The maximum zone-centre phonon frequency without LO shift across crystals of four elements: finding a match to a target

Which of 8 crystals of four elements has a maximum zone-centre phonon frequency without LO shift of 361.9 cm⁻¹, to within 10.0 cm⁻¹? We calculate the maximum zone-centre phonon frequency without LO shift with PBE in the unnamed plane-wave code, one candidate at a time. For reference, the table below lists the bulk modulus of every candidate, taken from earlier calculations.

| candidate | structure | bulk modulus (GPa) |
|---|---|---|
| ScGaCu2O4 | P-3m1 | 139.6 |
| GaInCu2O4 | P-6m2 | 130.4 |
| MgZr4ZnO10 | Amm2 | 144.3 |
| La2YAl3O9 | P4/mmm | 194.2 |
| CdHgSeS | P3m1 | 47.0 |
| Ba2ZrPbO6 | P4/mmm | 125.7 |
| Nb2WCN2 | P3m1 | 329.2 |
| La2FeBiO6 | R-3 | 102.8 |

We choose with a rule drawn from earlier results for crystals of four elements: a higher bulk modulus mostly means a higher maximum zone-centre phonon frequency without LO shift.

For the first candidate, ScGaCu2O4, the calculation gives 713.1 cm⁻¹. The value exceeds the target, so we turn to a crystal with a lower bulk modulus. For CdHgSeS, at 47.0 GPa, the result is 231.6 cm⁻¹. From a straight line through the last two results, the target should lie at a bulk modulus of about 72.1 GPa. Among the remaining crystals, La2FeBiO6 is closest with 102.8 GPa. Its result is 527.2 cm⁻¹. The search ends without a match. On the results so far and the rule guiding the search, the crystal sought should have a bulk modulus between 47.0 GPa and 102.8 GPa, yet none of the untried candidates falls in that range. The closest result was that of CdHgSeS, at 231.6 cm⁻¹.